I look among 11 crystals that contain niobium for one with a maximum zone-centre phonon frequency without LO shift of 235.2 cm⁻¹, to within 20.0 cm⁻¹. Each candidate is calculated in turn with MACE-MPA-0 in MACE.

Table of mean nearest-neighbour distance for the candidates, taken from earlier calculations:

```
candidate           mean nearest-neighbour distance (Å)
TaNbAl6 (C2/m)                                   2.6682
TaNbMoC3 (I4mm)                                  2.1764
NbCrS2O2 (Cmmm)                                  2.1617
ZrHfNbN3 (P2_1/m)                                2.2199
LuScNb2O8 (I-4m2)                                1.9191
NbCoAgRh (Pmmm)                                  2.7002
NaNb2AlO6 (P4/mmm)                               2.1785
NbWMoSi6 (Fmm2)                                  2.6140
TiNbIr2O8 (Cmmm)                                 2.0173
Nb6ZnSn (Pm-3)                                   2.6678
TaNb3Se8 (Cmmm)                                  2.5544
```

I go by a trend from earlier results for crystals that contain niobium: the ones with a larger mean nearest-neighbour distance mostly have a lower maximum zone-centre phonon frequency without LO shift.

First candidate: ZrHfNbN3. Its maximum zone-centre phonon frequency without LO shift comes out as 545.8 cm⁻¹. Since the value is too high, I pick NbWMoSi6, whose mean nearest-neighbour distance is larger at 2.6140 Å. Result: 408.8 cm⁻¹. Too high. I switch to a larger mean nearest-neighbour distance, choosing NbCoAgRh at 2.7002 Å: 227.2 cm⁻¹. This crystal meets the target of 235.2 cm⁻¹, and the search is over.